Screening crystals with the spinel structure that contain oxygen by formation energy

In this exercise, the formation energy of 8 crystals with the spinel structure that contain oxygen is calculated one candidate at a time, using SevenNet-l3i5 in SevenNet, until one comes within 0.06 eV/atom of -1.42 eV/atom. For each candidate the volume per atom is known from earlier work, and the values are shown below.

| candidate | volume per atom (Å³) |
|---|---|
| MgIn2O4 | 13.284 |
| MgGa2O4 | 10.793 |
| Sc2ZnO4 | 12.193 |
| Zn2SnO4 | 12.051 |
| MgAl2O4 | 9.742 |
| Mg2SiO4 | 9.658 |
| In2CdO4 | 14.481 |
| CdRh2O4 | 12.715 |

To guide the choice, we rely on earlier results for crystals with the spinel structure that contain oxygen: where the volume per atom is larger, the formation energy is mostly higher as well. First, Mg2SiO4 is calculated, giving a formation energy of -2.74 eV/atom. This is too low, so the next candidate should have a larger volume per atom: CdRh2O4, with 12.715 Å³. It gives -0.83 eV/atom. The last two results, joined by a straight line, point to a volume per atom near 11.771 Å³. We therefore try Zn2SnO4 (12.051 Å³), the nearest remaining candidate, and obtain -1.41 eV/atom. That matches the target of -1.42 eV/atom within the tolerance, and the search is complete after three runs.